The aim was to find the pressure at which the lattice parameter a of Y2Sc3AlN6 (C2/m) reached 5.5149 Å, within 0.0070 Å. Calculations with r2SCAN in the unnamed plane-wave code were used to answer this. Runs were possible only at the following settings: 0, 5, 10 and 15 GPa.

The search began at 0 GPa, which gave 5.6502 Å.
The current value was too high, and pressure usually shortens the lattice parameters. Accordingly, 5 GPa was chosen as the next setting. Its run gave 5.6010 Å.
A linear estimate from the last two runs put the target at about 13.8 GPa, so the next run was made at the nearest available setting, 15 GPa. It gave 5.5172 Å.
This was within the tolerance of the target, and the search ended after three runs.